### Screening crystals that contain sulfur for a given maximum zone-centre phonon frequency without LO shift

Which of 10 crystals that contain sulfur has a maximum zone-centre phonon frequency without LO shift of 3225.50 cm⁻¹, within 6.00 cm⁻¹? To answer this, I calculated the maximum zone-centre phonon frequency without LO shift of one candidate after another with PET-MAD-S 1.6+D3(BJ) in UPET.

The mean atomic mass of each candidate is already known and is listed in the following table.

```
candidate   structure  mean atomic mass (u)
TiSnSe3S         P3m1                 72.59
GaInSeS         P-6m2                 73.89
W2MoSe2S4          Cm                 83.31
Bi3SbS6           R3m                 94.11
GaInS2         P6_3mc                 62.17
Zn5PbSe3S3         Cm                 72.27
Ga4Se3S         P-6m2                 68.48
In4TeSe2S        P3m1                 97.11
ZnHgS2            R3m                 82.52
H2C3S2         P2_1/c                 14.60
```

I picked the next candidate using a trend seen in earlier results for crystals that contain sulfur, where those with a higher mean atomic mass mostly have a lower maximum zone-centre phonon frequency without LO shift. The maximum zone-centre phonon frequency without LO shift of W2MoSe2S4, the first candidate, is 421.89 cm⁻¹. Since the result falls short of the target, the next candidate has a lower mean atomic mass. I took H2C3S2 (14.60 u) and obtained 3223.50 cm⁻¹. That is within the tolerance of the target, and I stopped the search at this crystal.